## Finding the biaxial strain in the (0001) plane at which AlGaSbAs (P3m1) reaches the wanted volume per atom

The question here is at which biaxial strain in the (0001) plane the volume per atom of AlGaSbAs (P3m1) reaches 24.380 Å³, within 0.080 Å³. I answered it with LDA calculations in VASP. Keep in mind that we can run it at -2, -1, 0, +1 and +2 %, and at no other setting.

At 0 %, the first calculation gave 25.116 Å³. The value so far is too high. Since stretching a crystal usually gives it more volume, the next setting belongs on the side that corrects this, so I tried -1 %, which gives 24.729 Å³.

A straight line through the last two runs reaches the target at about -1.9 %. The nearest setting available is -2 %, which gave 24.345 Å³. With 24.345 Å³ at -2 %, the target is met. In all, this took three runs.